### Volume per atom of SrPd2Sb2 (I4/mmm) as a function of biaxial strain in the (001) plane

Calculations with PET-MAD-S 1.6 in UPET were used to find the biaxial strain in the (001) plane that brings the volume per atom of SrPd2Sb2 (I4/mmm) to 23.732 Å³ within 0.020 Å³. The computed settings are restricted to -0.75, 0, +0.75 and +1.5 %.

At −0.75 %, the first calculation yields 23.573 Å³. It is known that stretching a crystal usually gives it more volume. As the value so far is too low, the next run used +0.75 % and yielded 23.893 Å³. Drawing a straight line through the last two points places the target at about 0.00 %. The run at 0 %, the nearest available setting, gives 23.734 Å³. This meets the target within the tolerance, so the search terminates.